## Identification among crystals with the zinc-blende structure of a crystal with a given band gap

This entry records the search for a crystal, among 8 crystals with the zinc-blende structure, with a band gap of 0.38 eV, within 0.04 eV. The band gap is calculated with LDA+SOC in GPAW, one candidate at a time. All structures used here were previously relaxed with r2SCAN.

The table below gives the known mean atomic mass for every candidate.

\begin{tabular}{lr}
\hline
candidate & mean atomic mass (u) \\
\hline
SiGe & 50 \\
GaAs & 72 \\
SiC & 20 \\
TiC & 30 \\
ZrC & 52 \\
SnC & 65 \\
GaP & 50 \\
SiSn & 73 \\
\hline
\end{tabular}

In earlier results for crystals with the zinc-blende structure, those with a higher mean atomic mass have, for the most part, a smaller band gap. The selection of candidates takes this into account. The initial calculation, for SiC, returns 1.31 eV. With the value too high, ZrC is chosen next for its higher mean atomic mass of 52 u. The calculation returns 0.33 eV. Too low. The search turns to SiGe, whose mean atomic mass of 50 u is lower, and finds 0.41 eV. The deviation from the target is within the tolerance, which identifies this crystal as the one sought.